This entry determines, by calculations with HSE06 in the unnamed code, the biaxial strain in the (001) plane that brings the band gap of ScAl2InO6 (P2_1/c) to 3.540 eV within 0.010 eV. Before these calculations, the structures were relaxed with PBE. Only the settings -1, -0.5, 0, +0.5 and +1 % may be used for the runs.

The search begins at +1 %, which gives 3.327 eV.
The search began at the end of the range. That first value was too low. So the remaining settings all lie on one side. Next comes 0 %, which gives 3.474 eV.
Drawing a straight line through the two latest results gives roughly −0.45 %. The run is made at −0.5 %, the nearest available, and returns 3.546 eV.
This falls within the tolerance of the target, so the search ends.